The task: find the strain along [110] under uniaxial stress at which AlCu (P4/mmm) has a Fermi velocity of 9.483 ×10⁵ m/s, to within 0.010 ×10⁵ m/s. Each run is a PBEsol calculation in VASP. Only the settings -2.25, -1.5, -0.75 and 0 % are available for runs.

We start at −0.75 % and get 9.381 ×10⁵ m/s. The result lies below the target. A second run at −2.25 % shows which way to go: it gives 9.211 ×10⁵ m/s. Draw a straight line through the last two results: it hits the target near +0.15 %. The nearest setting we can use is 0 %, and it gives 9.479 ×10⁵ m/s. The search is done: 0 % gives 9.479 ×10⁵ m/s, close enough to 9.483 ×10⁵ m/s. It took three runs.